Which pressure brings the lattice parameter a of YTaO4 (P-4m2) to its target value

Our aim was to locate the pressure at which YTaO4 (P-4m2) has a lattice parameter a of 3.5628 Å, allowing a deviation of 0.0020 Å, and we did this through a series of SevenNet-l3i5 calculations in SevenNet 0.13.0. The calculations could only be carried out at 0, 1.5, 3, 4.5 and 6 GPa, so the answer has to be read from these settings.

The first run, at 0 GPa, gave 3.5965 Å. Since pressure usually shortens the lattice parameters, and the value found so far was too high, the search shifted to 3 GPa, where the result was 3.5792 Å.

From a linear estimate based on the last two runs we expected the target at about 5.8 GPa, so we ran at 6 GPa, the closest setting available, and obtained 3.5627 Å. This lies within the tolerance, so the search ended here after three runs.